## Searching among crystals that contain lutetium for a given density

The search looks among 13 crystals that contain lutetium for one with a density of 6.310 g/cm³, to within 0.100 g/cm³. Candidates are calculated one after the other with MACE-MPA-0+D3(BJ) in MACE 0.3.16.

The candidates and their known mean atomic mass are as follows:

```json
[
  {"candidate": "Lu2Si2O7", "structure": "C2/m", "mean atomic mass (u)": 47.10},
  {"candidate": "Lu2ScAlO6", "structure": "P-6m2", "mean atomic mass (u)": 51.79},
  {"candidate": "Lu3NbO7", "structure": "Cmmm", "mean atomic mass (u)": 66.35},
  {"candidate": "LuYO3", "structure": "R3c", "mean atomic mass (u)": 62.37},
  {"candidate": "LuTaO4", "structure": "P-4m2", "mean atomic mass (u)": 69.99},
  {"candidate": "LuScAl2O6", "structure": "I-42m", "mean atomic mass (u)": 36.99},
  {"candidate": "LuAl2InO6", "structure": "Cm", "mean atomic mass (u)": 43.97},
  {"candidate": "LuYIn2O6", "structure": "I-42m", "mean atomic mass (u)": 58.95},
  {"candidate": "LuBiS2O", "structure": "P4/nmm", "mean atomic mass (u)": 92.81},
  {"candidate": "LuScO3", "structure": "R32", "mean atomic mass (u)": 53.58},
  {"candidate": "LuTa3O9", "structure": "Pnma", "mean atomic mass (u)": 66.29},
  {"candidate": "LaLuS3", "structure": "Pnma", "mean atomic mass (u)": 82.01},
  {"candidate": "LaLuTa2O8", "structure": "C2", "mean atomic mass (u)": 66.98}
]
```

Among crystals that contain lutetium, a higher mean atomic mass has mostly gone with a higher density in earlier results, and the search uses this as a guide. First, LuTaO4 is calculated. Its density is 10.632 g/cm³. The result is above the target. The next candidate, LuAl2InO6, has a lower mean atomic mass of 43.97 u and gives 6.040 g/cm³. Joining the last two results with a straight line points to a mean atomic mass of roughly 45.50 u. Of those left, Lu2Si2O7, at 47.10 u, is nearest. It gives 6.245 g/cm³. That matches the target of 6.310 g/cm³, and the search stops with this crystal.